Among 14 sheets that contain selenium, which one has an electron affinity of 5.102 eV, within 0.060 eV? PBE+D3(BJ) calculations in the unnamed code are run for one candidate at a time.

The table below gives the mean nearest-neighbour distance of every candidate. These values come from earlier calculations.

| candidate | form | mean nearest-neighbour distance (Å) |
|---|---|---|
| As2Se3 | 3 layers | 2.53 |
| ZrHfSnSe6 | single layer | 2.69 |
| BiSbTeSe2 | 2 layers | 2.94 |
| WMoSe2S2 | 5 layers | 2.44 |
| InSe | turned 180°, Se over a hollow | 2.66 |
| Pt3Se4S2 | 2 layers | 2.45 |
| HfSeS | 5 layers | 2.58 |
| GaSe | turned 180°, Se over Ga | 2.46 |
| PtSnSe2S2 | 3 layers | 2.48 |
| Sn2SeS3 | 3 layers | 2.61 |
| ZnCd3Se4 | 2 layers | 2.62 |
| HfSn2SeS5 | single layer | 2.57 |
| Zr3HfSe8 | single layer | 2.68 |
| WSeS | 4 layers | 2.45 |

Earlier results for sheets that contain selenium show that a larger mean nearest-neighbour distance mostly goes with a larger electron affinity. This guides the choice.

The search starts with WSeS. The result is 3.898 eV. Too low. Next is a crystal with a larger mean nearest-neighbour distance, ZrHfSnSe6 at 2.69 Å. Result: 5.600 eV. The last two results, joined by a straight line, point to a mean nearest-neighbour distance of about 2.62 Å. ZnCd3Se4, at 2.62 Å, is the closest left. It gives 4.444 eV. By a straight line through the two latest results, the target lies near a mean nearest-neighbour distance of 2.66 Å. InSe is closest among the rest, at 2.66 Å, and gives 4.607 eV. This is too low. The next candidate is Zr3HfSe8, whose mean nearest-neighbour distance is larger, at 2.68 Å. It gives 5.131 eV. This crystal meets the target. Done.